This search looks for the biaxial strain in the (0001) plane at which the mean nearest-neighbour distance of Zr2Ta3C5 (R-3m) comes to 2.213 Å, within 0.002 Å. Each run uses PBEsol in VASP. Only the values -3.6, -2.4, -1.2 and 0 % can be sampled in the calculations.

At 0 %, the first run gives 2.251 Å.

The last value was too high. It is known that stretching a crystal usually moves its atoms apart. This points to -2.4 % as the next setting. The run gave 2.226 Å.

A straight line through the last two runs reaches the target at about -3.6 %. The nearest available setting is -3.6 %, which gives 2.214 Å.

This meets the target of 2.213 Å within the tolerance. The search ends.